Which of 13 crystals of space group Pm has a Young's modulus of 201 GPa, within 7 GPa? We calculate the Young's modulus for one candidate at a time with PET-OMat-S in UPET.

For each candidate the volume per atom is already known from previous calculations, as shown below.

| candidate | volume per atom (Å³) |
|---|---|
| CuAg3P4Se4 | 22.480 |
| Co3Mo3Si2Ge2 | 14.136 |
| AlGa3InSb5 | 31.342 |
| Mn3AuIrMo3 | 13.848 |
| Si3Ge3Sn2 | 25.376 |
| Co3PdSi3Ge | 12.951 |
| Ta2WMoP4 | 15.465 |
| Zr3MoSi4 | 16.778 |
| Ni2PtSi2Ge | 13.300 |
| Zr4AsP7 | 17.173 |
| Al5Ga3In2Sb10 | 31.388 |
| VPtSiGe | 15.332 |
| TaNbC | 14.129 |

For crystals of space group Pm, earlier results link a larger volume per atom to a lower Young's modulus in most cases. The choice of candidates follows this rule.

For TaNbC, the first candidate, the calculation gives 261 GPa.

We need a lower value and therefore a larger volume per atom. The next candidate, Zr4AsP7 (17.173 Å³), yields 197 GPa.

The search ends with this crystal, which meets the target after two runs.